Finding a crystal with a given density among crystals that contain boron

The aim is to find a crystal among 10 crystals that contain boron whose density is 5.2 g/cm³, accurate to 0.1 g/cm³. Candidates are run one at a time with PET-MAD-S 1.6+D3(BJ) in UPET 0.3.1.

The table below gives the mean atomic mass of each candidate, which is already known.

| candidate | structure | mean atomic mass (u) |
|---|---|---|
| InBPN | P3m1 | 43 |
| GaBPN | P3m1 | 31 |
| AlB5N6 | Amm2 | 14 |
| SrB6 | Pm-3m | 22 |
| BC2N | P222_1 | 12 |
| Al2BAsP2 | I-4m2 | 34 |
| CuBSe2 | I-42d | 58 |
| AlBPN | P3m1 | 21 |
| ScB7N8 | Cm | 15 |
| Al2BAsN4 | Cm | 24 |

Among crystals that contain boron, a higher mean atomic mass has mostly gone with a higher density in earlier results. We use this to choose the next candidate.

Starting with ScB7N8, the result is 2.6 g/cm³.

This is below the target, so we move to a crystal with a higher mean atomic mass, namely InBPN (43 u), which gives 5.2 g/cm³.

That matches the target of 5.2 g/cm³, and the search stops after two runs.